**Finding a wanted transverse speed of sound among crystals of three elements**

We search 13 crystals of three elements for one with a transverse speed of sound of 4.238 km/s to within 0.200 km/s, running GFN1-xTB calculations in tblite one candidate at a time. Here are the candidates together with their known mean atomic mass.

```
candidate,structure,mean atomic mass (u)
Cu6Br5Cl,P31m,68.02
Al5GaP6,P31m,32.54
HfSi4C5,Cm,35.09
Si2Ge3Sn3,P3m1,78.77
In5As3P2,Imm2,86.08
TiSi4C5,R3m,22.03
LiAg3Cl4,P-43m,59.04
Si5SnC6,R3,27.60
ZrSi5N8,F-43m,24.55
ZrSi3C4,Amm2,27.94
Al3AsP2,P3m1,36.30
AlIn2P3,P3m1,58.26
SiGeC6,P-4m2,21.60
```

Earlier results for crystals of three elements show that those with a higher mean atomic mass mostly have a lower transverse speed of sound. We use this to guide the choice.

We start with SiGeC6, whose transverse speed of sound comes out as 7.011 km/s. We need to come down, so we try a higher mean atomic mass: AlIn2P3 at 58.26 u, which gives 2.597 km/s. We need to go up, so we try a lower mean atomic mass: Al3AsP2 at 36.30 u, which gives 3.506 km/s. Since the result is below the target, we pick a crystal with a lower mean atomic mass, namely Si5SnC6 (27.60 u). It gives 5.485 km/s. Drawing a straight line through the two latest results suggests a mean atomic mass of about 33.08 u. The closest remaining candidate is Al5GaP6 (32.54 u), which gives 3.855 km/s. A straight line through the last two results puts the target at a mean atomic mass of about 31.38 u. Of the crystals left, ZrSi3C4 comes nearest, at 27.94 u, and gives 4.319 km/s. That meets the target of 4.238 km/s, and this crystal is the one we were after.